**Candidates from crystals of three elements for a required minimum direct gap**

The task is to pick out, from 12 crystals of three elements, a crystal whose minimum direct gap is 2.127 eV within 0.200 eV. Candidates are run one after another with HSE06@PBE in GPAW. Geometries: taken from a prior relaxation with PBEsol. Known mean atomic mass for all candidates:

```
candidate,mean atomic mass (u)
Cd6Te5Se (P3m1),116
Cd7HgTe8 (Cm),126
Ba2HfO4 (I4/mmm),74
LiNbO3 (C2/m),30
NaTaO3 (R-3),50
Pb8Te7S (Pmmm),161
NbAgS3 (R3c),59
Zn2TeSe (P3m1),84
BaSeS3 (P2_1/m),62
AlTlF4 (I4/mcm),51
ZnBeTe2 (P-4m2),82
KRhO2 (R-3m),44
```

Within crystals of three elements, earlier results suggest that a higher mean atomic mass mostly means a smaller minimum direct gap. Candidates picked with that in mind.

Run 1: LiNbO3, with a minimum direct gap of 5.703 eV. Since the last result is too high, tried ZnBeTe2 (a higher mean atomic mass, 82 u) and got 2.748 eV. Linear estimate from the last two results: target near a mean atomic mass of 93 u. Closest remaining candidate is Zn2TeSe (84 u). Result: 1.362 eV. Nothing found after three runs. The results and the guiding rule place the wanted mean atomic mass between 82 u and 84 u. No candidate left untried lies there. Nearest was ZnBeTe2, with 2.748 eV.